## Selecting among films with (0001) faces a crystal with a chosen work function

Our question is which of 12 films with (0001) faces has a work function equal to 5.05 eV, within a tolerance of 0.06 eV. We answer it by calculating one candidate at a time, with PBE in Quantum ESPRESSO. We start from earlier calculations, which provide the mean nearest-neighbour distance of each candidate. The following table summarizes them.

| candidate | crystal structure | film | mean nearest-neighbour distance (Å) |
|---|---|---|---|
| Cu2Pd(0001) | – | 13 Å, Pd at the surface | 2.5673 |
| ScCd3(0001) | P6_3/mmc | 9.8 Å | 3.0534 |
| Cd(0001) | hcp | 13.2 Å | 3.0324 |
| Cu3Sn(0001) | P6_3/mmc | 8.6 Å | 2.6410 |
| NbSi2(0001) | P6_422 | 4.4 Å | 2.5874 |
| LiMg2(0001) | P6_3/mmc | 15.1 Å | 3.0931 |
| Tl(0001) | hcp | 8.3 Å | 3.4814 |
| Ru(0001) | hcp | 4.3 Å | 2.5330 |
| In2Ag(0001) | – | 7 Å, In at the surface | 2.9167 |
| Ge4F(0001) | – | 13 Å, H-capped, F at the surface | 2.1909 |
| ZnPd3(0001) | P6_3/mmc | 9.0 Å | 2.7201 |
| FeCo2(0001) | – | 12 Å, Co at the surface | 2.4952 |

It helps to know a trend seen in earlier results for films with (0001) faces: a larger mean nearest-neighbour distance usually comes with a smaller work function. We rely on this trend when picking candidates. To begin with, we calculate Cu3Sn(0001) and find a work function of 4.41 eV. The result lies below the target. We therefore turn to Ru(0001), which has a smaller mean nearest-neighbour distance of 2.5330 Å, and obtain 5.01 eV. This is the crystal we were looking for, and the search ends here after two runs.